To find at which biaxial strain in the (001) plane the band gap of BaZr2PbO6 (Amm2) comes to 3.41 eV, within 0.03 eV, we ran calculations with PBEsol in Quantum ESPRESSO 7.5. Calculations can be run only at the following settings: 0, +1.5, +3 and +4.5 %.

At +3 %, the first calculation gives 3.05 eV. That is below the target, but one point does not tell which way to go. A run at +4.5 % gives 2.84 eV.

A linear estimate from the last two runs puts the target at about +0.4 %. We run the nearest available setting, 0 %, and get 3.42 eV. That result is close enough to 3.41 eV, and the search stops.